Exercise: at which thickness of a film with (110) faces does the maximum atomic spin moment of Al2CoNi (P4/mmm) reach 0.306 μB, within 0.020 μB? We answer this with PBE calculations in the unnamed plane-wave code. Consider only 4.1, 6.1, 8.2 and 10.2 Å, since runs at any other setting are not possible here.

The first run, at 4.1 Å, gives 0.000 μB. The first value is too low, and it was obtained at an end of the range. Only one direction is left. Setting 8.2 Å gives 0.361 μB. The target lies between the results at 4.1 Å and 8.2 Å. The next run is therefore at 6.1 Å, between them. It gives 0.311 μB. The result is within the tolerance of the target value, so no further run is needed. The search took three runs.